For TaNbN2 (Cm), which strain along [001] under uniaxial stress gives a volume per atom of 11.26 Å³? A result within 0.01 Å³ counts. We find out with PET-OMAD-S in UPET. Keep the available settings in mind. They are -1.2, 0, +1.2 and +2.4 %, and nothing in between.

Our first setting is -1.2 %. It gives 11.20 Å³. With the value too low, we look to what we know: stretching a crystal usually gives it more volume. This points to +1.2 %, which gives 11.32 Å³. A straight line through the last two runs reaches the target at about 0.0 %. The nearest available setting is 0 %. It gives 11.26 Å³. That falls within the tolerance. We are done after three runs.